The question here is the thickness of a film with (10-10) faces at which GaAs (wurtzite) attains an ionisation energy of 4.93 eV, within 0.01 eV, and it is answered by calculations with PBE in GPAW 26.7.0. Runs could be performed at 7, 10.5, 14 and 17.5 Å and at no other settings.

The first run, at 17.5 Å, gives 4.87 eV.

With the first run placed at the extreme end of the range and its result too low, the search could only move in one direction. 14 Å was therefore tried next, giving 4.89 eV.

Although the last step moved in the right direction, it fell short, and a run further on at 10.5 Å gives 4.93 eV.

The result falls within the tolerance, which concluded the search.